The question is at which biaxial strain in the (100) plane the minimum direct gap of SrSnO3 (Imma) reaches 1.674 eV, within 0.040 eV. I answered it with LDA calculations in FLEUR. The crystal structures were relaxed beforehand with HSE06, not with the method used for these values. Only the following settings are available for the runs: -2, -1, 0, +1 and +2 %.

A first calculation at 0 % comes out at 1.879 eV. Too high, but a single run doesn't show the trend. A second run at +1 % gives 1.696 eV. That is within the tolerance, so the search stops here.